### The biaxial strain in the (0001) plane at which Ta3AlC2 (P6_3/mmc) attains a specified density of states near the Fermi level

For Ta3AlC2 (P6_3/mmc), the question is which biaxial strain in the (0001) plane yields a density of states near the Fermi level of 0.171 states/eV per atom, within 0.004 states/eV per atom. The answer is sought through PBEsol calculations performed with VASP 6.6.1. The runs were restricted to -1, 0, +1 and +2 %, and no other settings can be evaluated.

The run at +2 % returns 0.262 states/eV per atom. An extreme setting was used for the first run, and the resulting value exceeded the target. The remaining settings all lie on one side of it. Of these, +1 % came next and gave 0.226 states/eV per atom.

The direction was correct, though the step was too small. At 0 %, further on, the value is 0.197 states/eV per atom. On a linear estimate from the last two runs, about -0.9 % is required. The run at -1 %, closest to this, gives 0.173 states/eV per atom. With this result inside the tolerance, the search stops.

The complete record of runs, in the order in which they were made, is as follows.

| strain (%) | DOS within 0.4 eV of the Fermi level (states/eV per atom) |
|---|---|
| 2 | 0.262 |
| 1 | 0.226 |
| 0 | 0.197 |
| -1 | 0.173 |